The Poisson's ratio of Cd4TeSe2S (Pmm2) as a function of share of Cd replaced by Zn

The goal is a Poisson's ratio of 0.2929 for Cd4TeSe2S (Pmm2), with a tolerance of 0.0020. We vary the share of Cd replaced by Zn and calculate each case with Stillinger-Weber in LAMMPS. Only a fixed set of settings can be run: 25, 50, 75 and 100 %.

We start at 25 %. The result is 0.2755. The opening run, at one extreme of the settings, fell short of the target. Because of this, only settings on one side are left. We try 50 % next and obtain 0.2870. We moved in the right direction, but not far enough. So we continue to 100 %, which gives 0.3143. Since the target falls between the values at 50 % and 100 %, we try 75 %, a setting in between. The result is 0.2933. That value is near enough to the target, so we stop after four runs. The runs can also be interpolated. This gives about 73.4 % as the setting for exactly 0.2929.